### A screen of films with (001) faces for a chosen electron affinity

This search covered 13 films with (001) faces and sought an electron affinity of 3.90 eV, within 0.10 eV. Each candidate was calculated individually with WC using GPAW. The crystal structures had been relaxed with PBE before these calculations.

The following table lists the candidates together with their band gap, taken from earlier calculations.

<table>
<tr><th>candidate</th><th>crystal structure</th><th>film</th><th>band gap (eV)</th></tr>
<tr><td>KNaSe(001)</td><td>Pnma</td><td>8.8 Å</td><td>1.82</td></tr>
<tr><td>Mg3Si3S2O7(001)</td><td>–</td><td>7 Å, S at the surface</td><td>1.68</td></tr>
<tr><td>ZnBi2O6(001)</td><td>P4_2/mnm</td><td>5.0 Å</td><td>0.36</td></tr>
<tr><td>SiO2(001)</td><td>P4_12_12</td><td>8.9 Å</td><td>3.97</td></tr>
<tr><td>LiAlO2(001)</td><td>P4_12_12</td><td>6.3 Å</td><td>3.82</td></tr>
<tr><td>TaAlO4(001)</td><td>C2/m</td><td>6.2 Å</td><td>4.26</td></tr>
<tr><td>BiS2(001)</td><td>C2/m</td><td>13.2 Å</td><td>1.10</td></tr>
<tr><td>Ti3S2O4(001)</td><td>–</td><td>7 Å, S at the surface</td><td>0.98</td></tr>
<tr><td>MgTi2O5(001)</td><td>Cmcm</td><td>15.2 Å</td><td>2.00</td></tr>
<tr><td>BiF3(001)</td><td>Pnma</td><td>7.6 Å</td><td>4.26</td></tr>
<tr><td>TeO2(001)</td><td>P2_12_12_1</td><td>17.6 Å</td><td>2.94</td></tr>
<tr><td>Ti3Se2O4(001)</td><td>–</td><td>7 Å, Se at the surface</td><td>0.54</td></tr>
<tr><td>Si(001)</td><td>diamond</td><td>8.2 Å, H-capped</td><td>1.41</td></tr>
</table>

Previous results on films with (001) faces showed the band gap and the electron affinity mostly moving in opposite directions, those with a larger band gap having a smaller electron affinity. This guided the search.

We began with KNaSe(001), which gave 1.51 eV.

Since the value fell short of the target, the next candidate was chosen with a smaller band gap. The calculation for ZnBi2O6(001) (0.36 eV) yielded 6.07 eV.

A straight line through the last two results placed the target at a band gap of about 1.05 eV. Of the remaining candidates, BiS2(001) came closest, with 1.10 eV, and gave 3.80 eV.

This crystal was therefore identified as the one sought, and the search ended after three runs.